At what biaxial strain in the (0001) plane does TaWMo2Se8 (P-6m2) arrive at a mean nearest-neighbour distance of 2.5370 Å, give or take 0.0007 Å? The search below answers this with PBE+D3(BJ) calculations in VASP. Because runs can only be performed at -2.4, -1.6, -0.8 and 0 %, the question comes down to choosing among these settings.

To begin with, a run at 0 % gives 2.5466 Å. It is known that stretching a crystal usually moves its atoms apart. Since the value found so far is too high, the search shifts accordingly to −1.6 %, where the result is 2.5369 Å. That is within the tolerance, so the search ends there, after two runs. Between the runs, the value would hit exactly 2.5370 Å at about −1.584 %.